# The share of Mg replaced by Zn at which MgCN2 (R-3m) reaches a chosen lattice parameter c

At which share of Mg replaced by Zn does the lattice parameter c of MgCN2 (R-3m) come to 14.10 Å, within 0.01 Å? This is determined here with r2SCAN calculations carried out in the unnamed code. Only the settings 0, 33.3, 66.7 and 100 % are available for the runs.

At 66.7 %, the first run gives a value of 14.06 Å. With the value below the target and only one run available, it is not clear in which direction to proceed, so the setting is tried at 33.3 % as well. This gives 14.10 Å. This is within the tolerance, and the search ends here after two runs.